## Searching films that contain selenium for a target ionisation energy

This page follows a search among 11 films that contain selenium for an ionisation energy of 6.86 eV, within 0.04 eV. Each candidate gets its own PBE0@PBE calculation in GPAW. All structures come from a prior relaxation with r2SCAN. The following table gives the band gap of the candidates, taken from earlier calculations.

| candidate | crystal structure | film | band gap (eV) |
|---|---|---|---|
| Zn5SeS4(100) | Imm2 | 5.7 Å | 4.1 |
| MgBeSe2(11-20) | P3m1 | 7.8 Å | 4.7 |
| Pb2SeS(100) | Pmn2_1 | 4.3 Å | 2.9 |
| Cd2TeSe(11-20) | P3m1 | 6.7 Å | 3.1 |
| MgCdSeS(11-20) | P3m1 | 10.4 Å | 3.5 |
| MgZnSe2(11-20) | P3m1 | 8.3 Å | 4.1 |
| Zn2BeSeS2(010) | Imm2 | 22.2 Å | 4.4 |
| Ga2SeS(100) | Pmn2_1 | 9.3 Å | 2.5 |
| TlSe(101) | I4/mcm | 5.4 Å | 2.2 |
| Zn2CdSe3(11-20) | P3m1 | 6.1 Å | 3.4 |
| CdSe(110) | zinc blende | 10.8 Å | 2.7 |

We choose candidates using a trend from earlier results for films that contain selenium: where the band gap is larger, the ionisation energy is mostly higher.

1. First comes MgZnSe2(11-20), with a result of 7.07 eV.
2. The result is too high. Next comes MgCdSeS(11-20), whose band gap is smaller at 3.5 eV, and it yields 6.88 eV.

That makes this crystal the one we want, and we stop here.